**Young's modulus of crystals that contain indium: search for a set value**

Target: a Young's modulus of 179 GPa within 6 GPa. Candidates: 12 crystals that contain indium. Calculations: MACE-MPA-0, MACE 0.3.16, one at a time.

The volume per atom of each candidate is known from earlier calculations:

| candidate | structure | volume per atom (Å³) |
|---|---|---|
| Sc3ZrGaIn | P3m1 | 21.8 |
| InFe5 | Cmmm | 13.3 |
| In4PIO4 | C2/m | 19.6 |
| Ga3InSb3As | Amm2 | 30.0 |
| GaIn2Te3 | C2/m | 29.4 |
| YScInN3 | Pmmm | 13.1 |
| Na2In2SeO3 | Imm2 | 17.2 |
| InAgGe2O6 | R-3 | 14.2 |
| Mn6InAuC2 | P4/mmm | 12.6 |
| AlInAs2 | R3m | 26.3 |
| GaIn4Sb3As2 | R3m | 32.3 |
| In3B2Sb4P | R3m | 26.6 |

In earlier results for crystals that contain indium, the Young's modulus is mostly lower where the volume per atom is larger. This is used to select among the candidates.

1. First candidate: Mn6InAuC2, with a Young's modulus of 196 GPa.
2. The result exceeds the target. Next: InAgGe2O6, whose volume per atom is larger (14.2 Å³). Result: 60 GPa.
3. Linear estimate from the last two results: volume per atom about 12.8 Å³. Closest remaining candidate: YScInN3, at 13.1 Å³. Result: 287 GPa.
4. Above the target, so the choice moves to a larger volume per atom. InFe5 (13.3 Å³) gives 175 GPa.

InFe5 meets the target with 175 GPa, after four runs.